We want to find which of 12 crystals that contain boron has an effective electron mass of 0.320 mₑ, within 0.040 mₑ. We calculate the effective electron mass for one candidate at a time with LDA in SIESTA 5.4.2.

The following table shows the band gap of the candidates, which earlier calculations provide.

| candidate | band gap (eV) |
|---|---|
| In3BN4 (Cmc2_1) | 0.45 |
| BSbO4 (I4_1/amd) | 1.13 |
| AlB2PN2 (I-4m2) | 0.89 |
| GaBSbP (P3m1) | 0.64 |
| AlB4N5 (Cm) | 1.76 |
| ScBN2 (R3m) | 2.43 |
| LiMgBO3 (C2/c) | 4.90 |
| AlGa2BAs4 (Pm) | 0.65 |
| B4PN3 (Cm) | 1.08 |
| Sc3AlB2N6 (Cm) | 1.64 |
| ScInBN3 (P3m1) | 1.08 |
| Ga2B2PN3 (Pmm2) | 1.04 |

Earlier results show a trend for crystals that contain boron. When their band gap is larger, their effective electron mass is mostly larger as well, so I let this guide the choice. The first candidate is AlGa2BAs4, and its effective electron mass is 0.213 mₑ. Since the last value is too low, the next candidate is AlB2PN2, with a larger band gap of 0.89 eV. We obtain 0.331 mₑ. That is close enough to 0.320 mₑ, and the search ends with this crystal.